## Target maximum zone-centre phonon frequency without LO shift of Na2LiSbO4 (P-6m2) and the corresponding biaxial strain in the (0001) plane

Calculations with PBEsol in VASP were used to find the biaxial strain in the (0001) plane at which Na2LiSbO4 (P-6m2) attains a maximum zone-centre phonon frequency without LO shift of 788.8 cm⁻¹, within 0.5 cm⁻¹. Results can be obtained at -1, -0.5, 0, +0.5 and +1 %, and at no other settings.

Initially, a value of 792.5 cm⁻¹ was obtained at 0 %. The result exceeds the target. Since one run cannot indicate the direction, a further run was made at −0.5 %, which yielded 794.7 cm⁻¹. A linear estimate from the last two runs places the target near +0.84 %. The run was made at +1 %, the closest setting available, and gave 787.8 cm⁻¹. With the target enclosed by the runs at 0 % and +1 %, the setting +0.5 % was chosen in between. It yielded 790.2 cm⁻¹. The search was concluded without success. Neighbouring settings +0.5 % and +1 % give results on either side of 788.8 cm⁻¹, but outside the tolerance. A linear estimate puts the target at roughly +0.79 %, while the best available result is 787.8 cm⁻¹, for +1 %.

All runs are summarized below in chronological order.

```
strain (%)  max. phonon at Γ, no LO shift (cm⁻¹)
0                                          792.5
−0.5                                       794.7
1                                          787.8
0.5                                        790.2
```